Biaxial strain in the (11-20) plane at which LiAlO2 (R-3m) attains the wanted volume per atom

At which biaxial strain in the (11-20) plane does the volume per atom of LiAlO2 (R-3m) come to 7.91 Å³, within 0.01 Å³? This is answered by LDA calculations carried out in VASP. Only -0.5, 0, +0.5 and +1 % are supported as settings for new runs.

Starting at 0 %, the result is 7.78 Å³. It is known that stretching a crystal usually gives it more volume. With the current value too low, +0.5 % was therefore chosen next, and 7.85 Å³ was obtained. A linear estimate from the last two runs puts the target near +0.93 %. At +1 %, the closest setting available, 7.92 Å³ is obtained. This result lies within the tolerance of the target value, so no further runs were made.